The search covers 8 films that contain aluminium, looking for one with an ionisation energy of 5.65 eV, within 0.02 eV. Each candidate is calculated separately with revPBE+D3(BJ) in VASP. The atomic positions and cell shapes were taken from PBE relaxations done beforehand. The table shows the band gap for every candidate, taken from earlier calculations.

```
candidate         crystal structure    film  band gap (eV)
CaAl2Ge2(11-20)               P-3m1   4.2 Å          0.792
AlGaCu2O4(11-20)              P-3m1   7.4 Å          0.911
AlP(110)                zinc blende  15.6 Å          1.298
AlBAs2(11-20)                   R3m   9.3 Å          0.458
AlInAs2(11-20)                  R3m   8.4 Å          1.289
AlCuTe2(110)                  I-42d   8.6 Å          1.014
AlGaInAs3(11-20)               P3m1   6.3 Å          0.489
GaAlAs2(11-20)                  R3m  12.2 Å          1.040
```

Earlier results for films that contain aluminium show that those with a larger band gap mostly have a higher ionisation energy. This guides the choice of the next candidate.

Calculated first, CaAl2Ge2(11-20) yields an ionisation energy of 4.28 eV.

That is too low, so the next candidate should have a larger band gap: AlP(110), at 1.298 eV. It gives 5.65 eV.

That is close enough to the target to end the search, after two runs, with this crystal.